The aim is to find, among 15 crystals that contain magnesium, one with a mean nearest-neighbour distance of 2.75 Å, to within 0.03 Å. The mean nearest-neighbour distance is calculated with HSE06 in the unnamed plane-wave code, one candidate at a time. The mean atomic mass of each candidate is already known and is listed below.

```
candidate             mean atomic mass (u)
Mg2ZnCd2S5 (Imm2)                    49.91
Mg4CdHg5Te10 (C2)                   124.43
Mg2Si (antifluorite)                 25.56
MgSiSe3 (R-3)                        57.86
Mg2TaO3 (P-3m1)                      46.26
MgZn3C4N8 (R-3m)                     23.78
Mg2GeSnSe6 (R3)                      71.38
Ca2MgHg3O6 (C2/m)                    66.85
MgCd5S6 (Cm)                         64.89
MgCdTe2 (Cm)                         97.98
Mg3ZnTe4 (P-43m)                     81.09
MgCu2SiSe2S2 (Fmm2)                  50.19
Ba4MgO5 (I4/m)                       65.36
MgAl4As4Se (R3m)                     51.09
MgWS4 (P2/c)                         56.06
```

Among crystals that contain magnesium, a higher mean atomic mass has mostly gone with a larger mean nearest-neighbour distance in earlier results. The choice follows this. The search starts with Mg2GeSnSe6, which gives 2.59 Å. As the value is below the target, Mg3ZnTe4 is chosen next for its higher mean atomic mass of 81.09 u. It yields 2.73 Å. Close enough to 2.75 Å, so this crystal is the one looked for.